Which pressure brings ZrHf5N6 (P-6m2) to the desired lattice parameter a

At which pressure does the lattice parameter a of ZrHf5N6 (P-6m2) reach 3.08 Å, within 0.01 Å? To answer this I ran calculations with PBEsol in GPAW 26.7.0. The calculations can only be carried out at 0, 4, 8 and 16 GPa, so the answer is limited to these settings.

At 4 GPa, the first calculation gave 3.12 Å. With the result too high, I relied on the fact that pressure usually shortens the lattice parameters. That points towards 16 GPa, which gave 3.08 Å. With this result the target is met within the tolerance, after two runs.